Our goal is a band gap of 3.098 eV for Si3Ge3N8 (P3), within 0.020 eV, and the setting we can change is the biaxial strain in the (11-20) plane. We find it by running PBEsol calculations in Quantum ESPRESSO. Only the following settings are open to us for calculations: 0, +1, +2 and +3 %. Any answer must come from one of these.

As a starting point we choose 0 %, and the calculation gives 3.197 eV. With +2 %, the next run gives 2.984 eV. We chose this setting because the first run, made at one end of the range, gave a value that was too high, which leaves only the settings on one side.

A straight line through the last two runs reaches the target at about +0.9 %. The nearest setting available is +1 %, and it gives 3.105 eV. We have reached 3.098 eV within the tolerance, and the search ends here.